## Selection of a crystal with a specified minimum direct gap from crystals of space group R-3

The question addressed was which of 14 crystals of space group R-3 attains a minimum direct gap of 2.301 eV, within 0.200 eV. The minimum direct gap was calculated successively for single candidates, using PBEsol with CP2K 2026.2. The candidates are listed below together with their mean nearest-neighbour distance, taken from earlier calculations.

```
candidate,mean nearest-neighbour distance (Å)
Al2O3,1.86
CaMgC2O6,1.49
ZnGeO3,1.92
Ga2O3,1.93
Ba2TaBiO6,2.17
RbAsF6,1.94
In2O3,2.14
La2HfPbO6,2.17
Al3GaO6,1.87
TlSbO3,2.16
TaNbAg2O6,2.06
AlGaS3,2.38
ScGaO3,1.98
MgSiS3,2.35
```

The selection is guided by earlier results for crystals of space group R-3, in which a larger mean nearest-neighbour distance mostly went with a smaller minimum direct gap. The search was started with TaNbAg2O6. Its minimum direct gap was found to be 1.354 eV. A result below the target was obtained, so ZnGeO3 was selected, having a smaller mean nearest-neighbour distance of 1.92 Å. The calculation gave 2.103 eV. The target of 2.301 eV is thus met within the tolerance, and the search is concluded after two runs.